Which of 11 crystals of space group Cm that contain sulfur has a band gap of 1.457 eV, to within 0.070 eV? The band gap is calculated with LAK in VASP, one candidate at a time. The crystal structures had been relaxed beforehand with r2SCAN. We start from the following table, which gives the known mean atomic mass of each candidate.

| candidate | mean atomic mass (u) |
|---|---|
| ZnCd5Se5S | 87.9 |
| ScAl2InS6 | 40.6 |
| Cd4TeS3 | 84.2 |
| MgCd4HgSeS5 | 76.2 |
| Zn2Cd3HgS6 | 71.7 |
| Cd4TeSeS2 | 90.0 |
| In2Se2S | 83.9 |
| Hf2Sn2TeS7 | 78.9 |
| Sn2Sb2Te3S2 | 103.1 |
| Al2Se2S | 48.8 |
| Ga2Se2S | 65.9 |

Earlier results for crystals of space group Cm that contain sulfur show that those with a higher mean atomic mass mostly have a smaller band gap. We use this to guide the choice.

1. The search opens with Cd4TeSeS2, which gives 1.103 eV.
2. The target has not been reached, and so the next choice is Hf2Sn2TeS7, with a lower mean atomic mass (78.9 u). This gives 0.388 eV.
3. With Hf2Sn2TeS7 the value has moved the wrong way, which shows that the mean atomic mass is not the only factor. We carry on with the search. To bring the value up, we move to ScAl2InS6, whose mean atomic mass of 40.6 u is lower. Its result is 2.072 eV.
4. A linear estimate from the last two results points to a mean atomic mass of roughly 54.6 u. Among those not yet tried, Al2Se2S lies nearest with 48.8 u, and we obtain 2.097 eV.
5. Contrary to the rule of thumb, Al2Se2S takes us further from the target. Clearly the mean atomic mass does not settle the matter alone, and we continue. To bring the value down, we move to Ga2Se2S, whose mean atomic mass of 65.9 u is higher. Its result is 1.422 eV.

With this result we have found the crystal sought, and the search ends.